The search covers 11 crystals of space group R3 that contain antimony. The goal is a volume per atom of 24.883 Å³, within 0.600 Å³. Each candidate is calculated in turn with PBE in the unnamed plane-wave code.

The candidates and their known mean atomic mass are as follows:

<table>
<tr><th>candidate</th><th>mean atomic mass (u)</th></tr>
<tr><td>Na2Sb2S3O3</td><td>43.4</td></tr>
<tr><td>Pt4Bi7Sb</td><td>197.1</td></tr>
<tr><td>GaFeSbAsO6</td><td>41.8</td></tr>
<tr><td>Li2TaSbO6</td><td>41.3</td></tr>
<tr><td>Ga7Sb3AsP3</td><td>72.9</td></tr>
<tr><td>Pt4Bi3Sb5</td><td>168.0</td></tr>
<tr><td>Li2NbSbO6</td><td>32.5</td></tr>
<tr><td>LiNbAgSbO6</td><td>42.5</td></tr>
<tr><td>NaLi3Nb2Sb2O12</td><td>33.3</td></tr>
<tr><td>Li7SbO6</td><td>19.0</td></tr>
<tr><td>GaFeSb2O6</td><td>46.5</td></tr>
</table>

The candidates are crystals of space group R3 that contain antimony. In earlier results for such crystals, a higher mean atomic mass mostly went with a larger volume per atom. This rule guides the search.

Na2Sb2S3O3 goes first and gives 19.302 Å³. That is too low. The next candidate has a higher mean atomic mass. It is Ga7Sb3AsP3, at 72.9 u, and it gives 24.785 Å³. This crystal is the one sought. No further candidates need checking.